### Screening of crystals that contain cadmium by mean nearest-neighbour distance

The aim was to find which of 11 crystals that contain cadmium had a mean nearest-neighbour distance of 2.530 Å, within 0.030 Å. The mean nearest-neighbour distance was calculated for one candidate at a time with CHGNet 0.3.0 in the chgnet package.

The mean atomic mass of each candidate was already known and is listed below.

```json
[
  {"candidate": "MgZn2CdO4", "structure": "P3m1", "mean atomic mass (u)": 41.4},
  {"candidate": "ZnCd5O6", "structure": "P-3m1", "mean atomic mass (u)": 60.3},
  {"candidate": "ZnCdTe2", "structure": "P3m1", "mean atomic mass (u)": 108.2},
  {"candidate": "CdHgTeS", "structure": "P3m1", "mean atomic mass (u)": 118.2},
  {"candidate": "ZnGa4CdO8", "structure": "F-43m", "mean atomic mass (u)": 41.8},
  {"candidate": "Mg2Zn2CdTe5", "structure": "Imm2", "mean atomic mass (u)": 93.0},
  {"candidate": "MgCdSn4O6", "structure": "P3m1", "mean atomic mass (u)": 59.0},
  {"candidate": "BaCd2As2", "structure": "P-3m1", "mean atomic mass (u)": 102.4},
  {"candidate": "CdPbS2", "structure": "P4/mmm", "mean atomic mass (u)": 95.9},
  {"candidate": "MgCd5S6", "structure": "Cm", "mean atomic mass (u)": 64.9},
  {"candidate": "MgCd2HgO4", "structure": "R3m", "mean atomic mass (u)": 64.2}
]
```

For crystals that contain cadmium, a higher mean atomic mass had mostly gone with a larger mean nearest-neighbour distance in earlier results, and this was used to decide which candidate to try. First, ZnCd5O6 was calculated: 2.340 Å. This was too low, so a crystal with a higher mean atomic mass came next: MgCd2HgO4, whose mean atomic mass was 64.2 u. It gave 2.149 Å. Against the rule of thumb, MgCd2HgO4 took the result further from the target. The mean atomic mass was clearly not the only factor, and the search continued. Since the value fell short of the target, CdPbS2, with its higher mean atomic mass of 95.9 u, was taken next, giving 2.899 Å. The value was above the target. A lower mean atomic mass was needed, and MgCd5S6, at 64.9 u, gave 2.532 Å. This one fell within the tolerance and was taken as the result of the search for 2.530 Å.